### Matching the lattice parameter a of WSeS (R3m) to a target through the pressure

At which pressure does the lattice parameter a of WSeS (R3m) reach 3.2266 Å, within 0.0010 Å? Calculations with PET-MAD-S 1.6+D3(BJ) in UPET 0.3.1 answer this. The calculations are limited to 0, 1, 2 and 3 GPa.

The first run, at 0 GPa, gives 3.2360 Å. So far the result is too high, and pressure usually shortens the lattice parameters. The search therefore moves to 2 GPa, with 3.2178 Å. A linear estimate from the last two runs puts the target at about 1.0 GPa, so we run the closest setting, 1 GPa, and get 3.2267 Å. The target, 3.2266 Å, is met within tolerance, and the search ends.